### Matching a target density among crystals that contain titanium

The aim is to find, among 10 crystals that contain titanium, one with a density of 12.313 g/cm³, give or take 0.200 g/cm³. Candidates are calculated one by one with PBEsol in VASP.

Here is the mean atomic mass of every candidate, which is known beforehand.

| candidate | structure | mean atomic mass (u) |
|---|---|---|
| Ti3N2 | R-3c | 34.3 |
| ZrTi3N4 | Cmmm | 36.4 |
| HfTi3AlN3 | P-6m2 | 48.9 |
| MgTi2ZnO6 | Cm | 28.1 |
| Ti3Mo2N5 | Immm | 40.6 |
| Ti2RuSi2 | P4/mbm | 50.6 |
| Hf3TiN4 | P2_1/m | 79.9 |
| BaTi2O5 | C2 | 39.1 |
| Ti5NbAl2C4 | P3m1 | 36.2 |
| HfTiW2O8 | Pm | 60.2 |

The choice is guided by a trend seen earlier for crystals that contain titanium: those with a higher mean atomic mass tend to have a higher density. We start with ZrTi3N4. Its density comes out at 6.054 g/cm³. Since the value falls short, we turn to Hf3TiN4, with a higher mean atomic mass of 79.9 u. The result is 12.182 g/cm³. After two runs, the answer is Hf3TiN4, whose result of 12.182 g/cm³ meets the target of 12.313 g/cm³.